Which pressure brings the lattice parameter a of Ba2ZrSnO6 (Fm-3m) to 8.31 Å, within 0.01 Å? Calculations with PET-OMat-S, carried out in UPET 0.3.1, settle this. Only the settings 0, 2, 4, 6 and 8 GPa can be computed.

We begin at 0 GPa. The result is 8.42 Å. The current value is too high. Since pressure usually shortens the lattice parameters, the setting should move accordingly. The next run uses 2 GPa. Its value is 8.38 Å. A linear estimate from the last two runs puts the target near 5.5 GPa. We run at 6 GPa, the closest available setting, and obtain 8.31 Å. The result falls within the tolerance around the target. The search is complete after three runs.